Using PBE in VASP 6.6.1, we calculate the lattice parameter b of RuPbO4 (Cmmm) at several values of the pressure until it reaches 6.651 Å, within 0.010 Å. Here the available settings are 0, 4, 8 and 12 GPa, and results exist for no others.

A first calculation at 4 GPa yields 6.813 Å. As the value we have is too high, we use the fact that pressure usually shortens the lattice parameters to decide where to go next. This points to 8 GPa, for which the calculation gives 6.721 Å.

Drawing a straight line through the last two results, we expect the target near 11.0 GPa. We therefore run at 12 GPa, the closest available setting, and obtain 6.648 Å. This meets the target of 6.651 Å within the tolerance, which ends the search.